We calculate the ionisation energy of 9 films that contain tellurium with PBE in VASP 6.6.1, one candidate at a time, until one comes within 0.030 eV of 5.078 eV.

Each candidate's mean nearest-neighbour distance is known from previous calculations and is listed below.

<table>
<tr><th>candidate</th><th>crystal structure</th><th>film</th><th>mean nearest-neighbour distance (Å)</th></tr>
<tr><td>ZnBeTeS(11-20)</td><td>R3m</td><td>5.9 Å</td><td>2.243</td></tr>
<tr><td>Sb4Te3S3(010)</td><td>C2/m</td><td>8.2 Å</td><td>2.588</td></tr>
<tr><td>Zn3Cd2TeSe4(100)</td><td>Imm2</td><td>6.3 Å</td><td>2.529</td></tr>
<tr><td>Cd2TeSe(11-20)</td><td>P3m1</td><td>6.8 Å</td><td>2.684</td></tr>
<tr><td>Cd3Hg2Te4Se(100)</td><td>I-4m2</td><td>7.0 Å</td><td>2.776</td></tr>
<tr><td>Sb2Te2Se(010)</td><td>Cm</td><td>8.4 Å</td><td>2.732</td></tr>
<tr><td>Cd2TeS(11-20)</td><td>R3m</td><td>4.4 Å</td><td>2.569</td></tr>
<tr><td>Sn3Te2Se(11-20)</td><td>P-3m1</td><td>8.9 Å</td><td>2.900</td></tr>
<tr><td>Mg2TeS(010)</td><td>Cm</td><td>6.5 Å</td><td>2.505</td></tr>
</table>

Earlier results for films that contain tellurium show that those with a larger mean nearest-neighbour distance mostly have a lower ionisation energy. This guides which candidate to try next.

To begin, we calculate Cd2TeSe(11-20) and obtain 5.617 eV. Too high, so we pick a candidate with a larger mean nearest-neighbour distance. Sn3Te2Se(11-20) has 2.900 Å and gives 4.577 eV. Drawing a straight line through the two latest results, we expect the target near a mean nearest-neighbour distance of 2.796 Å. The closest remaining candidate is Cd3Hg2Te4Se(100) (2.776 Å), which gives 5.118 eV. Summary of the search: the results so far, together with the rule that steered it, place the wanted mean nearest-neighbour distance between 2.776 Å and 2.900 Å. None of the candidates left untried falls within those bounds, so the search ends with no match. The closest value came from Cd3Hg2Te4Se(100), at 5.118 eV.